To find where the minimum direct gap of NaHO (Pbcm) equals 6.84 eV within 0.01 eV, we vary the biaxial strain in the (010) plane and calculate each setting with mBJ in VASP 6.6.1. We use crystal structures that were previously relaxed with PBEsol. We compute this quantity only at -0.75, 0, +0.75 and +1.5 %.

The search begins at 0 %, which yields 6.80 eV.

Being too low, this result needs a second run to indicate the direction. At +0.75 %, we obtain 6.78 eV.

The value departs further from the target, so the next run lies on the opposite side, at -0.75 %. It yields 6.84 eV.

The result meets the tolerance, and no further runs are needed.